**Identifying crystals of three elements with a target volume per atom**

The aim is to identify, from 9 crystals of three elements, a crystal whose volume per atom equals 9.87 Å³ with a tolerance of 0.60 Å³. Candidates are calculated one after another with PBE in VASP 6.6.1.

Known values of the mean atomic mass for all candidates are summarised as follows.

\begin{tabular}{lrr}
\hline
candidate & structure & mean atomic mass (u) \\
\hline
Al5GaN6 & R32 & 24.1 \\
Ca4PdO6 & R-3c & 33.0 \\
Co3RuSi8 & R-3m & 41.9 \\
Yb2SO & P4/mmm & 98.5 \\
NdIn6Co3 & Pmmn & 101.0 \\
LaAuGe & P6\_3mc & 136.2 \\
Fe3AuC2 & P6/mmm & 64.8 \\
CdSnTe3 & R3m & 122.8 \\
Pd6SiGe2 & P3 & 90.2 \\
\hline
\end{tabular}

For crystals of three elements, earlier data suggest that the volume per atom is mostly larger where the mean atomic mass is higher, which is used to direct the search. The initial calculation, for Ca4PdO6, returns a volume per atom of 13.04 Å³. The result is above the target, so Al5GaN6, with a lower mean atomic mass of 24.1 u, is calculated next and gives 10.21 Å³. Agreement with 9.87 Å³ is achieved within the tolerance, identifying this crystal as the one sought.